One of 9 crystals of space group I4/mmm that contain fluorine with a bulk modulus of 65.25 GPa, within a tolerance of 1.00 GPa, is sought. The candidates are calculated in turn with PET-MAD-S 1.6, using UPET 0.3.1. Values of the formation energy are available from earlier calculations for all candidates and are summarised in the following table.

```
candidate   formation energy (eV/atom)
LuYCl2F4                         -3.80
K2MgF4                           -3.43
Rb2MgF4                          -3.39
K2ZnCl2F2                        -2.29
ZnCd2Br4F2                       -1.42
Na2MgF4                          -3.32
SrCa2F6                          -4.26
K2MgCl2F2                        -2.70
Cd3Br4F2                         -1.44
```

The choice is guided by a trend seen in earlier results for crystals of space group I4/mmm that contain fluorine: among them, a higher formation energy mostly goes with a lower bulk modulus.

The first candidate is Na2MgF4, for which a bulk modulus of 61.69 GPa is obtained.

This result is too low, so a crystal with a lower formation energy is taken next: K2MgF4, with a formation energy of -3.43 eV/atom. It gives 54.18 GPa.

Against the expectation from the rule of thumb, the value for K2MgF4 lies further from the target. It follows that the formation energy is not all that matters, and further candidates are examined. Since the value falls short of the target, a candidate with a lower formation energy is chosen, namely LuYCl2F4 (-3.80 eV/atom). The calculation yields 64.70 GPa.

Since this value lies within the tolerance, the crystal is identified as the one that was sought, three runs having been made in all.